This search looks for the pressure that brings the lattice parameter a of MoP (WC type) to 3.201 Å within 0.001 Å, using GPAW 26.7.0 with PBEsol. Only the following settings are available for runs: 0, 1.5, 3 and 4.5 GPa.

To begin, we calculate at 0 GPa. The result is 3.210 Å. Running 1.5 GPa next gives 3.201 Å. This setting was chosen because the value was too high and pressure usually shortens the lattice parameters. That is close enough to 3.201 Å, and the search ends after two runs.